**Screening crystals of space group Imm2 for a set band gap**

Which of 11 crystals of space group Imm2 has a band gap of 2.792 eV, within 0.100 eV? We calculate the band gap with PBE+D3(BJ) in SIESTA, one candidate at a time.

Earlier calculations give us a starting point: the formation energy of each candidate, shown in the table below.

```
candidate    formation energy (eV/atom)
B3P2N                           -0.5180
Al2Ga2InSb5                     -0.0827
Li2Bi2SO3                       -1.2344
Ag2Bi2SO3                       -0.5880
Mg6SiGeSn                       -0.1934
B3PN2                           -0.7639
Cd7Se6S                         -0.5562
Hg7Se6S                         -0.2637
Mg7Se6S                         -1.2753
Mg2GeH2O5                       -1.8739
Mg4H5F3                         -1.5651
```

When choosing among crystals of space group Imm2, it helps that a higher formation energy has mostly gone with a smaller band gap in earlier results for such crystals. We let this guide the search.

We begin with B3P2N, which gives 0.710 eV. That is too low, so next we take a crystal with a lower formation energy: Mg7Se6S, whose formation energy is -1.2753 eV/atom. It gives 2.733 eV. That makes this crystal the one we wanted, and the search is done.